### Biaxial strain in its plane as a means of setting the minimum direct gap of W2MoTe2Se3S (single layer)

The aim is to find the biaxial strain in its plane that brings the minimum direct gap of W2MoTe2Se3S (single layer) to 1.468 eV with a tolerance of 0.010 eV. Calculations are carried out at the PBEsol level in GPAW. The geometries used here were obtained from earlier relaxations with PBE. The search is restricted to the discrete settings -1.5, -0.75, 0, +0.75 and +1.5 %.

The first calculation, at -0.75 %, gives 1.419 eV. With the result too low and only one point available, the trend cannot be inferred, so we also calculate at +0.75 %, obtaining 1.286 eV. A straight line through the last two runs reaches the target at approximately -1.30 %. The nearest available setting, -1.5 %, gives 1.462 eV. This value meets the target within the tolerance, and no further calculations are required.